Among 9 crystals of space group I4mm that contain tin, the one with a mean nearest-neighbour distance of 2.5403 Å, within 0.0300 Å, was sought. The mean nearest-neighbour distance was calculated for one candidate at a time at the PBE level with VASP 6.6.1. The table below summarizes the mean atomic mass of the candidates, which was known prior to the search.

| candidate | mean atomic mass (u) |
|---|---|
| Sn5Te2SeS2 | 99 |
| Zn5Sn7 | 96 |
| CdSnO2 | 66 |
| SnSb | 120 |
| InAuSn | 144 |
| ZrSnPb2O6 | 72 |
| SnAs | 97 |
| SnP | 75 |
| LuCo2GeSn | 97 |

Candidates were selected with the help of earlier results for crystals of space group I4mm that contain tin, which show that a higher mean atomic mass mostly coincides with a larger mean nearest-neighbour distance.

1. The first candidate was SnSb, for which a mean nearest-neighbour distance of 2.9243 Å was obtained.
2. A crystal with a lower mean atomic mass was required, since the result was too high. For Zn5Sn7, with 96 u, the calculation yielded 2.7829 Å.
3. As the value was too high, ZrSnPb2O6 was taken next because of its lower mean atomic mass of 72 u. A value of 2.1630 Å was obtained.
4. This result is too low, so a crystal with a higher mean atomic mass was chosen next: SnP, whose mean atomic mass is 75 u. It gave 2.6367 Å.

The search was ended without a match after four runs. From the results obtained and the rule used to guide the search, the wanted crystal would be expected to have a mean atomic mass between 72 u and 75 u, but none of the untried candidates falls within this interval. The closest value was found for SnP, at 2.6367 Å.